## Finding the thickness of a film with (100) faces at which Hf3Si2 (P4/mbm) reaches a target density of states near the Fermi level

The aim of this part is to find the thickness of a film with (100) faces at which the density of states near the Fermi level of Hf3Si2 (P4/mbm) reaches 0.858 states/eV per atom, to within 0.010 states/eV per atom, using PBEsol calculations in GPAW with local orbitals. For the structures, I used geometries that had been relaxed earlier with r2SCAN. Only the settings 3.5, 7, 10.5 and 14 Å were available for the runs.

The first run, at 7 Å, gives 1.096 states/eV per atom. This value is higher than the target, and to find out which way to go a second run was made at 3.5 Å, which gives 1.229 states/eV per atom.

Because the last step was in the wrong direction, 10.5 Å, on the opposite side, was tried next, and it gives 0.861 states/eV per atom. This meets the target of 0.858 states/eV per atom within the tolerance, which brought the search to an end.